This page tracks a search through 15 crystals of space group P-3m1 that contain silicon for an elastic constant C11 of 116.81 GPa within 5.00 GPa, with each candidate calculated separately in SevenNet at the SevenNet-0 level. From previous calculations we already know the formation energy of each candidate. These values are listed here.

| candidate | formation energy (eV/atom) |
|---|---|
| HfTaIn2Si2 | 0.16 |
| ZnPtSi2 | -0.28 |
| Ni2PtSi6 | -0.40 |
| Co2PtSi6 | -0.48 |
| FeNi3Si2 | -0.46 |
| Ni2RuSi6 | -0.40 |
| CdCu2SiO4 | -0.88 |
| Ni3PtSi2 | -0.56 |
| Co2IrSi6 | -0.47 |
| Co2PdSi6 | -0.42 |
| Ni2IrSi6 | -0.42 |
| MgCu2SiO4 | -1.38 |
| HfMnIn2Si2 | 0.11 |
| HfTiIn2Si2 | -0.01 |
| ZnCu2SiO4 | -1.06 |

For crystals of space group P-3m1 that contain silicon, earlier results suggest that the formation energy and the elastic constant C11 mostly move in opposite directions, so those with a higher formation energy tend to have a lower elastic constant C11. This guides the choice.

For MgCu2SiO4, the first candidate, the calculation yields 171.31 GPa. That is too high, so a crystal with a higher formation energy is next: CdCu2SiO4, whose formation energy is -0.88 eV/atom. It gives 141.57 GPa. A linear estimate based on the last two results points to a formation energy of about -0.46 eV/atom. Among the candidates still open, FeNi3Si2 (-0.46 eV/atom) is nearest, giving 229.58 GPa. The result for FeNi3Si2 moved away from the target, against the rule of thumb, so the formation energy is clearly not all that counts. The search continues. Because the result is too high, we choose HfMnIn2Si2 next, whose formation energy of 0.11 eV/atom is higher. Its value is 118.96 GPa. With this result the search is complete, as this crystal is the one we set out to find.